At which pressure does the density of NbO2 (I4_1/a) reach 5.978 g/cm³, within 0.008 g/cm³? We answer this with PET-MAD-S 1.6 calculations in UPET. The available settings are 0, 1.5, 3 and 6 GPa. Runs at any other setting are not possible.

We begin with 0 GPa and obtain 5.899 g/cm³. So far the result is too low. Because pressure raises the density, the next setting is 3 GPa. It gives 5.983 g/cm³. The value matches 5.978 g/cm³ within the tolerance, and no further run is needed.